Films with (100) faces screened by electron affinity

We look for an electron affinity of 3.85 eV, within 0.10 eV, among 13 films with (100) faces. The electron affinity is calculated with PBE in GPAW 26.7.0, one candidate at a time.

First, the band gap of every candidate. Earlier calculations give these values:

```
candidate        crystal structure                    film  band gap (eV)
Zr3Hf2O10(100)                   –  9 Å, Hf at the surface            3.1
TiO2(100)                 I4_1/amd                   5.7 Å            2.2
Mg2Ti3O8(100)                 C2/m                   4.9 Å            2.8
Al3Sb2P(100)                 I-4m2                  10.6 Å            0.4
Al2GaSbAs2(100)              I-4m2                   8.4 Å            0.9
Mg2Zn3O5(100)                 C2/m                   3.4 Å            0.8
In3SbAsP(100)                 Imm2                   4.4 Å            1.0
K2S3(100)                   Cmc2_1                  14.7 Å            1.3
HfGeO4(100)                   Cmmm                   6.6 Å            1.5
SiGe5(100)                   I-4m2         4.0 Å, H-capped            1.8
MgZnO2(100)                   C2/m                  12.9 Å            2.2
Hf2SO3(100)                      –  10 Å, S at the surface            1.5
Zn4CdTe4S(100)                Imm2                   4.3 Å            2.5
```

Earlier results for films with (100) faces show that those with a larger band gap mostly have a smaller electron affinity. We use this to guide the choice.

First up is Mg2Zn3O5(100), with an electron affinity of 4.17 eV.

That is too high. So next we pick a crystal with a larger band gap: Al2GaSbAs2(100), at 0.9 eV. It gives 4.05 eV.

Too high. The next candidate should have a larger band gap. We choose In3SbAsP(100), whose band gap is 1.0 eV, and get 3.81 eV.

This is the crystal we were looking for.